Setting the density of Ge3Sn3N8 (P-6): a search over biaxial strain in the (0001) plane

The question is which biaxial strain in the (0001) plane brings the density of Ge3Sn3N8 (P-6) to 5.46 g/cm³, within 0.02 g/cm³. Calculations with PET-MAD-S 1.6 in UPET 0.3.1 answer it. Runs are available only at -2.4, -1.2, 0, +1.2 and +2.4 %.

Run 1 at 0 % yields 5.68 g/cm³.

The last result was too high. Given that stretching a crystal usually lowers its density, +2.4 % is chosen next. It yields 5.46 g/cm³. The target is 5.46 g/cm³, and this result is within tolerance. The search ends after two runs.